## Selecting from crystals that contain tantalum by their formation energies

Calculations with PBE, carried out in Quantum ESPRESSO 7.5 for one candidate after another, are used to find which of 10 crystals that contain tantalum has a formation energy of -0.8707 eV/atom within 0.0700 eV/atom. As a starting point, the mean nearest-neighbour distance of each candidate is taken from earlier calculations and shown in the table.

```
candidate         mean nearest-neighbour distance (Å)
Ti3TaSi3Ge (Pm)                                2.5029
Ta3Nb2VN6 (P-6)                                2.0742
TaW2 (Fmmm)                                    2.7514
TaNb2CN2 (Cm)                                  2.2344
TaV4RuO12 (Cmmm)                               1.9160
TiTa4WC6 (P3m1)                                2.2111
YTaO4 (P2/c)                                   1.9904
TaInO4 (Cmmm)                                  2.0208
Ta2Nb3N5 (Amm2)                                2.2264
Ta5NbC6 (P-3m1)                                2.2342
```

In the search that follows, one guide is the trend seen earlier for crystals that contain tantalum: where the mean nearest-neighbour distance is larger, the formation energy is mostly higher as well. For TaV4RuO12, the first candidate, the calculation gives -2.2473 eV/atom. The result lies below the target. The next candidate therefore has a larger mean nearest-neighbour distance, namely TaNb2CN2 at 2.2344 Å, and gives -0.8746 eV/atom. This meets the target: TaNb2CN2 gives -0.8746 eV/atom, after two runs in total.